### Matching a required band gap within a set of crystals of four elements

From 13 crystals of four elements, a crystal is to be identified whose band gap is 1.59 eV, within 0.10 eV. The band gap is obtained one candidate at a time from PBE calculations in GPAW 26.7.0. Prior to the calculations, each crystal structure had been relaxed with PBEsol. For each candidate, the already known mean atomic mass is listed below.

| candidate | mean atomic mass (u) |
|---|---|
| Y2ScAlO6 (P4/mmm) | 34.6 |
| ScTi2AgO6 (I-42m) | 34.5 |
| Ni4CuAgSn2 (R-3m) | 80.5 |
| Na3YIn2S6 (C2/m) | 48.3 |
| HfSnPb2O6 (I4/m) | 80.8 |
| MgZn5Te2S4 (P3m1) | 61.2 |
| Co3W3SiGe2 (P-6) | 100.2 |
| NiPd2Mo2Si4 (P3m1) | 64.0 |
| LuYZr2Hf4 (Pmm2) | 145.0 |
| Co3PdSi3Ge (Pm) | 55.0 |
| Zn2GePbO6 (R3) | 50.7 |
| Li4InAgPb2 (R-3m) | 83.1 |
| BaCaZr2O6 (Cmmm) | 45.6 |

The choice is guided by earlier results for crystals of four elements: where the mean atomic mass is higher, the band gap mostly takes a smaller value. The search begins with Co3W3SiGe2. Its band gap is calculated to be 0.00 eV. As the value falls short of the target, the next candidate should have a lower mean atomic mass. This is MgZn5Te2S4, at 61.2 u, which gives 0.24 eV. The result lies below the target. The next choice is therefore ScTi2AgO6, whose mean atomic mass of 34.5 u is lower. Its result is 1.57 eV. This crystal therefore satisfies the condition, and the search ends after three runs.